Volume per atom of AgBiO3 (R-3) as a function of strain along [0001] under uniaxial stress

Problem: at which strain along [0001] under uniaxial stress does the volume per atom of AgBiO3 (R-3) reach 14.91 Å³, within 0.01 Å³? Calculations with r2SCAN in the unnamed plane-wave code answer this. Runs can be carried out at 0, +1.2, +2.4 and +3.6 % and at no other setting.

The first run, at 0 %, gives 14.72 Å³. The last result is too low, and stretching a crystal usually gives it more volume. Accordingly, +1.2 % is tried next. It yields 14.81 Å³. The linear estimate from the last two runs is about +2.5 %. The next run is at the nearest setting, +2.4 %, and gives 14.91 Å³. The tolerance is met, so no further run is needed.